Using r2SCAN-L in VASP 6.6.1, candidates from 12 crystals that contain platinum are calculated one after another to find a mean nearest-neighbour distance of 2.523 Å, within 0.010 Å.

Each candidate's mean atomic mass, known beforehand, appears in the table below.

```
candidate          mean atomic mass (u)
FePt (P4/mmm)                    125.46
Nb3Pt (Pm-3n)                    118.45
PdPt3 (Cmmm)                     172.91
Ni2Pt2SiGe (P4mm)                101.38
PtSi (Pnma)                      111.58
TiPt (CsCl type)                 121.47
FeNiPt2 (P4/mmm)                 126.17
MnCoPtGe (F-43m)                  95.40
Cd8CuPt3 (Pm-3m)                 129.01
Pt4SiGe (P4/mmm)                 146.84
V7Pt (Im-3m)                      68.96
Pt7Sn (Fm-3m)                    185.53
```

In earlier results for crystals that contain platinum, the mean nearest-neighbour distance is mostly larger where the mean atomic mass is higher. This is used to choose the next candidate.

For PdPt3, the first candidate, the mean nearest-neighbour distance comes out as 2.791 Å. Since the result is above the target, the next candidate has a lower mean atomic mass. The choice is Nb3Pt (118.45 u), which gives 2.669 Å. The value lies above the target, so the search turns to a lower mean atomic mass and takes Ni2Pt2SiGe, at 101.38 u. This gives 2.357 Å. A straight line through the last two results puts the target at a mean atomic mass of about 110.46 u. Of those left, PtSi comes nearest (111.58 u), and it gives 2.428 Å. Here the screening comes to an end with no hit. The rule behind the search, together with the results so far, calls for a mean atomic mass between 111.58 u and 118.45 u, and the list of untried candidates holds none in that range. With 2.428 Å, the value for PtSi was the closest.